The question is which of 9 crystals that contain manganese reaches a degree of spin polarisation near the Fermi level of 43.6 %, give or take 2.0 %. Each candidate gets its own r2SCAN+rVV10 calculation in VASP. The atomic positions and cells were relaxed with r2SCAN first. The table below gives the mean atomic mass for all candidates, known in advance.

\begin{tabular}{lr}
\hline
candidate & mean atomic mass (u) \\
\hline
MnFePt6 (P4/mmm) & 160.16 \\
Mn5FeGe2 (Amm2) & 59.47 \\
Mn5FeSn2 (Amm2) & 70.99 \\
MnIr (Cmmm) & 123.58 \\
MnCo3Ni (R3m) & 58.09 \\
MnFeCo3Ni3 (P-4m2) & 57.96 \\
MnNiPdPt (P2/m) & 103.78 \\
Mn2AlCo4Ge (P4/mmm) & 55.65 \\
Mn5FeSi2 (Amm2) & 48.34 \\
\hline
\end{tabular}

Here's a helpful pattern: among crystals that contain manganese, the mean atomic mass and the degree of spin polarisation near the Fermi level tend to move in opposite directions. A higher mean atomic mass mostly means a lower degree of spin polarisation near the Fermi level.

Starting with Mn2AlCo4Ge, the result is 62.4 %. Since the result is above the target, we pick MnNiPdPt with its higher mean atomic mass of 103.78 u. That gives 44.3 %. So the search stops here: this crystal is the one, found after two runs.